The task was to find the thickness of a film with (10-10) faces that brought the ionisation energy of ZnS (P6_3mc) to 5.935 eV, within 0.006 eV. Calculations were done with PBE in Quantum ESPRESSO 7.5. The available runs covered 6.7, 10, 13.3 and 16.7 Å and no other settings.

At 13.3 Å, the first result was 5.822 eV. The result fell short of the target. To find the direction, a second run followed at 16.7 Å, which gave 5.820 eV. Reversing direction, we ran at 10 Å, with a result of 5.842 eV. The previous step fell short, so 6.7 Å, further along, came next. It gave 5.937 eV. That result lay close enough to the target of 5.935 eV, so no further runs were made.